A target band gap and where to find it among crystals of two elements

We want a crystal with a band gap of 4.2 eV, give or take 0.1 eV, from a set of 10 crystals of two elements. Each candidate gets its own LDA calculation in PySCF 2.15.1. The crystal structures were relaxed beforehand with rVV10.

For guidance, here is the known mean atomic mass of each candidate.

| candidate | structure | mean atomic mass (u) |
|---|---|---|
| BN | P-6m2 | 12.4 |
| SnS | Pnma | 75.4 |
| AlN | P-6m2 | 20.5 |
| WTe2 | R3m | 146.3 |
| WSe2 | P6_3/mmc | 113.9 |
| CrTe2 | P-3m1 | 102.4 |
| MgCl2 | CdI2 type | 31.7 |
| GeS | Pnma | 52.3 |
| MoCl3 | C2/m | 50.6 |
| Sb2Se3 | Pnma | 96.1 |

Among crystals of two elements, a higher mean atomic mass has mostly gone with a smaller band gap in earlier results. That guides the choice here.

1. We start with WSe2 and get 1.0 eV.
2. That is too low, so next is a crystal with a lower mean atomic mass. This is AlN, at 20.5 u, and it gives 1.9 eV.
3. The result is too low. We move to BN, whose mean atomic mass is lower at 12.4 u, and get 4.2 eV.

This crystal meets the target, and we stop.